Searching crystals of space group Cm for a crystal of given effective electron mass

Which of 11 crystals of space group Cm has an effective electron mass of 0.9 mₑ, within 0.1 mₑ? The effective electron mass is computed one candidate at a time with r2SCAN in GPAW 26.7.0.

Previous calculations provide the minimum direct gap for each candidate, listed below.

| candidate | minimum direct gap (eV) |
|---|---|
| CaZrO3 | 3.6 |
| ZrHfTi2O8 | 3.4 |
| In4AsP3 | 0.8 |
| Al2SiGeO7 | 4.4 |
| AlGa2BAs4 | 0.9 |
| Zn2Cd3Se2S3 | 1.5 |
| Zr2Si2SO7 | 3.6 |
| Cd5SeS4 | 1.3 |
| Zn4Te3S | 1.1 |
| CsGeBr2Cl | 1.6 |
| Cd4Te3Se | 0.9 |

Going by past results for crystals of space group Cm, those with a larger minimum direct gap mostly show a larger effective electron mass, and the candidate is chosen accordingly.

1. Zn4Te3S goes first and gives an effective electron mass of 0.2 mₑ.
2. Too low. A larger minimum direct gap should help, so the next candidate is ZrHfTi2O8, with a minimum direct gap of 3.4 eV. It gives 0.9 mₑ.

It matches 0.9 mₑ, which ends the search after two runs.